Target: a minimum direct gap of 2.55 eV for Ba2HfTiO6 (P4mm), within 0.01 eV. The pressure is varied in LDA runs with Quantum ESPRESSO. Relaxation of the structures was done earlier with r2SCAN, not with the method used here. Settings are limited to 0, 5, 10 and 20 GPa.

Starting at 20 GPa gives 2.63 eV. Because the first run already sits at the end of the available range and its result is too high, the search continues on the one remaining side with 10 GPa, which yields 2.55 eV. The result is within tolerance, which ends the search after two runs.